# Finding the biaxial strain in the (010) plane that gives ZrHf2TiSi4 (Pm) the wanted strain normal to the plane

We want the biaxial strain in the (010) plane at which ZrHf2TiSi4 (Pm) has a strain normal to the plane of -1.13 %, within 0.10 %. The calculations for this are done with r2SCAN in VASP 6.6.1. We can only run the calculations at the following settings: -1.6, -0.8, +0.8 and +1.6 %. Values in between are not available.

The calculation at -0.8 % comes first and gives 0.60 %. The current result is too high. We can use what we know, namely that a crystal that is stretched in a plane usually gets thinner across it, to pick +0.8 % as the next setting. It gives -0.60 %. Following a straight line through the last two runs, the target should be at about +1.51 %. So we try +1.6 %, the nearest available setting, and get -1.19 %. With -1.19 % at +1.6 %, we have reached the target of -1.13 %, after three runs.

Below you will find all of the runs above, listed in the order in which they were done.

```
strain (%)  normal strain (%)
-0.8                     0.60
0.8                     -0.60
1.6                     -1.19
```